# Finding the biaxial strain in the (001) plane that gives YInSiGeO7 (P1) a chosen minimum direct gap

For YInSiGeO7 (P1), the minimum direct gap is to reach 3.19 eV, within 0.01 eV. The biaxial strain in the (001) plane needed for this is found with PBE calculations in GPAW. The available runs are limited to -1, 0, +1 and +2 %.

Starting at 0 %, the value is 3.13 eV. This is too low. One run does not show which way to go. So a second run is made at −1 %. It gives 3.19 eV. That is within the tolerance, so no further run is needed.